Of 11 crystals of space group P2_1/m that contain silicon, one with a mean nearest-neighbour distance of 2.31 Å, within 0.01 Å, is sought. Each candidate is calculated in turn with MACE-MPA-0 in MACE 0.3.16. Known in advance, the mean atomic mass of every candidate:

| candidate | mean atomic mass (u) |
|---|---|
| Pd2SiGe | 78 |
| NiPdSi2 | 55 |
| La2AlPt4Si2Ge | 121 |
| Ge2SiN4 | 33 |
| PdPtSi2 | 89 |
| ZrHfSi2 | 81 |
| TiTaSi2 | 71 |
| Pt2SiGe | 123 |
| CoPtSiGe | 89 |
| Ni2SiGe | 55 |
| CoNi3Si2 | 49 |

The choice is guided by earlier results for crystals of space group P2_1/m that contain silicon, in which those with a higher mean atomic mass mostly also have a larger mean nearest-neighbour distance.

For NiPdSi2, the first candidate, the mean nearest-neighbour distance is 2.34 Å.

Since the last result is too high, the next candidate has a lower mean atomic mass: CoNi3Si2, at 49 u, giving 2.31 Å.

The target is 2.31 Å, and this crystal meets it. Total: two runs.